## Matching a desired elastic constant C33 across crystals that contain aluminium

To find which of 12 crystals that contain aluminium reaches an elastic constant C33 of 209 GPa within 10 GPa, the candidates are calculated one after another with VASP at the PBE level. The formation energy of each candidate is known from earlier calculations and is listed in the following table.

```
candidate    structure  formation energy (eV/atom)
Ta3Al5          P4/mmm                       -0.23
Al2GaN3           P3m1                       -1.09
Al2AsP             R3m                       -0.55
ScAlO3             R-3                       -3.22
Al3Ni2Rh        P4/mmm                       -0.79
AlInAs2            R3m                       -0.34
AlBN2             P3m1                       -0.93
AlCoCu            I4mm                       -0.21
Al5As2PN2          R3m                       -0.49
AlNiCu            P3m1                       -0.16
Al4GaInSb6        P3m1                       -0.14
Al3In2As3P2        R3m                       -0.38
```

Among crystals that contain aluminium, earlier results indicate that a higher formation energy mostly goes together with a lower elastic constant C33, which served as a guide in selecting the next candidate.

AlCoCu is taken as the first candidate and yields 183 GPa. Because the last value is too low, AlInAs2 is chosen next for its lower formation energy of -0.34 eV/atom, yielding 113 GPa. The result for AlInAs2 has moved away from the target, contrary to the rule of thumb, so the formation energy is evidently not all that matters. Since the target is undershot, the next candidate is AlBN2, whose formation energy is lower at -0.93 eV/atom, and it returns 621 GPa. The linear estimate points to a formation energy of about -0.45 eV/atom, and among the crystals still available Al5As2PN2, at -0.49 eV/atom, lies closest. It gives 205 GPa. This crystal is therefore the one that was sought, and the search ended there.